The task is to find which of 13 crystals with the wurtzite structure has a shear modulus of 25 GPa, within 3 GPa. We shall calculate the shear modulus with MACE-MPA-0+D3(BJ) in MACE, taking one candidate after another. Earlier calculations give the volume per atom for every candidate, as shown here.

| candidate | volume per atom (Å³) |
|---|---|
| CdTe | 35.14 |
| InSb | 34.71 |
| GaP | 20.34 |
| CdS | 25.33 |
| AlSb | 28.92 |
| ZnO | 12.16 |
| AlAs | 22.90 |
| ZnSe | 22.92 |
| BAs | 13.75 |
| InN | 15.81 |
| GaN | 11.41 |
| AgCl | 26.74 |
| LiCl | 20.17 |

For crystals with the wurtzite structure, earlier results suggest that the shear modulus is mostly lower where the volume per atom is larger. This is our guide in choosing the next candidate.

1. We begin with GaN, which gives a shear modulus of 100 GPa.
2. Too high. Following the rule of thumb, we move to a larger volume per atom and try InSb (34.71 Å³), which gives 18 GPa.
3. Since the value is too low, we look for a smaller volume per atom. AlSb has 28.92 Å³, and its result is 24 GPa.

This is within the tolerance, so this crystal is the one we were looking for.